# Screening of crystals that contain aluminium for a target band gap

Among 9 crystals that contain aluminium, the aim was to find one with a band gap of 1.6 eV within 0.1 eV. The band gap was calculated for one candidate at a time with SCAN in VASP. All crystal structures had been relaxed with LDA before these calculations. The mean atomic mass was already known for every candidate and is listed below.

```
candidate,structure,mean atomic mass (u)
LiAlPbAs2,Pmmm,78.2
Sc2AlGa2N5,R3m,32.6
AlGaSbAs,P3m1,73.3
AlAgTe2,I-42d,97.5
Al3BP4,R3m,27.0
Al6As5P,P3m1,47.3
ScZnAlO4,Imma,28.8
GaAl3As4,Cm,56.3
Ta4AlGeC2,P-6m2,105.9
```

Among crystals that contain aluminium, earlier results showed that the band gap was mostly smaller where the mean atomic mass was higher, and candidates were chosen accordingly.

The search began with ScZnAlO4, which gave 4.2 eV. As the last result was too high, the search moved to a higher mean atomic mass and took AlAgTe2 (97.5 u), giving 1.6 eV. This value agreed with the target of 1.6 eV within the tolerance, and the crystal was taken as the one sought.